### Finding the pressure at which K2CdHgCl6 (P4/mmm) reaches a target minimum direct gap

We want a minimum direct gap of 3.49 eV for K2CdHgCl6 (P4/mmm), within 0.03 eV. The setting to change is the pressure. All runs are HSE06 calculations in VASP. The atomic positions and cells had been relaxed with PBEsol before these runs. The available settings are 0, 1.5, 3 and 4.5 GPa. Runs at any other setting are not possible.

The first run, at 0 GPa, gives 2.97 eV.

The first setting lies at the end of the range. Its value is too low. So the search continues on the one side that is left, with 1.5 GPa. This gives 3.17 eV.

By a straight line through the last two runs, the target lies near 3.9 GPa. The nearest setting is 4.5 GPa. It yields 3.48 eV.

This is close enough to 3.49 eV. The search ends after three runs.